Which of 11 crystals that contain tin has a band gap of 2.51 eV, within 0.06 eV? The band gap is calculated with HSEsol in VASP 6.6.1, one candidate at a time. All crystal structures had been relaxed with PBE before these calculations.

The mean atomic mass of each candidate is already known:

```
candidate,structure,mean atomic mass (u)
BaSn3Pb2O9,P4/mmm,70.12
BaSnO3,cubic perovskite,60.81
SiSnC2,R3m,42.70
GeSnO4,Cmmm,42.56
MgSnN2,P-4m2,42.76
Tl2SnPbI6,P4/m,149.61
TiSnO4,Cmmm,38.43
MgSnN2,P3m1,42.76
SnO2,Pbca,50.24
SnSiO4,I-4,35.13
Cs2SnPbI3Cl3,Pmmm,107.88
```

Earlier results for crystals that contain tin show that those with a higher mean atomic mass mostly have a smaller band gap. This guides the choice of candidates.

First run: SnSiO4, giving 4.87 eV. The result is above the target. We move to a higher mean atomic mass and take Cs2SnPbI3Cl3 (107.88 u), which gives 1.61 eV. Since that is too low, BaSnO3, with a lower mean atomic mass of 60.81 u, is next. Result: 1.76 eV. Too low, so next comes a crystal with a lower mean atomic mass: TiSnO4, at 38.43 u. It gives 3.20 eV. Linear estimate: mean atomic mass ≈ 49.15 u. Closest remaining candidate: SnO2, at 50.24 u. Result: 2.53 eV. The crystal fits the target 2.51 eV. The search is finished.